Aim of this experiment: find the pressure that brings the lattice parameter a of SnAs (rock salt) to 5.6047 Å (tolerance 0.0040 Å). Method: LDA, as implemented in ABINIT 10.8.3. For this question, only the settings 0, 1, 2, 3 and 4 GPa are open to us in the runs.

We begin with 0 GPa, which yields 5.6695 Å. Known from physics: pressure usually shortens the lattice parameters. With the current value too high, the search moves to 1 GPa and obtains 5.6463 Å.

A straight line through the last two runs reaches the target at about 2.8 GPa. The nearest available setting is 3 GPa, which gives 5.6030 Å. With this, the target of 5.6047 Å is met within the tolerance, and the search stops.